We look for the strain along [100] under uniaxial stress that brings the mean nearest-neighbour distance of Si5Sn3 (Cm) to 2.478 Å, allowing a deviation of 0.001 Å. Each run uses PET-OMat-S in UPET. We are restricted to runs at -3.6, -2.4, -1.2 and 0 %.

At 0 %, the first calculation gives 2.495 Å.

It is known that stretching a crystal usually moves its atoms apart. Since the value so far is too high, this points the search toward -2.4 %, and that setting gives 2.478 Å. No more runs are needed, since this result is within the tolerance of the target.